## Searching among crystals of space group Immm that contain oxygen for a given volume per atom

The task is to find which of 9 crystals of space group Immm that contain oxygen has a volume per atom of 10.536 Å³, within 0.300 Å³. The volume per atom is calculated with PBEsol in the unnamed code, one candidate at a time. The following table lists the known mean atomic mass of every candidate.

```
candidate,mean atomic mass (u)
TiSn3O8,44.33
Y2TaAs3O,85.65
HfNb3O8,48.77
Y2TaP3O,66.81
Zr3SnO8,43.36
IrRu3O8,51.95
Y2TaN3O,59.54
Ti3SnO8,32.53
Mg3Cd2O5,37.77
```

Earlier results for crystals of space group Immm that contain oxygen show that those with a higher mean atomic mass mostly have a larger volume per atom. This guides the choice of the next candidate. The search starts with TiSn3O8. Its volume per atom is 11.729 Å³. This is too high, so the next candidate should have a lower mean atomic mass: Mg3Cd2O5, with a mean atomic mass of 37.77 u. It gives 10.866 Å³. A linear estimate from the last two results places the target near a mean atomic mass of 35.26 u. The closest candidate left is Ti3SnO8, with 32.53 u. It yields 10.802 Å³. With this, the crystal that matches the target of 10.536 Å³ has been found.